Among 11 crystals of two elements, one is wanted with a Debye temperature of 446 K, give or take 10 K. The Debye temperature comes from PET-OMat-S calculations in UPET 0.3.1, run for one candidate at a time.

Below is the mean atomic mass of each candidate, known beforehand.

```
candidate           mean atomic mass (u)
MnPt7 (Cmmm)                      177.56
BeSe (wurtzite)                    43.99
YPt2 (cubic Laves)                159.69
HgPt (P4/mmm)                     197.84
Cu7Ir (P4/mmm)                     79.63
Ni3Au (Pmmm)                       93.26
AlPt4 (I4/m)                      161.46
NiAg (R-3m)                        83.28
VRu (Imma)                         76.01
SiGe (zinc blende)                 50.36
GaPt2 (P-62m)                     153.29
```

Earlier results for crystals of two elements show that those with a higher mean atomic mass mostly have a lower Debye temperature, which helps guide the choice.

The first crystal calculated is HgPt. Its Debye temperature is 174 K.

That is too low, so the next candidate has a lower mean atomic mass: SiGe, with 50.36 u. It gives 439 K.

This is the crystal that was being looked for, so the search ends here.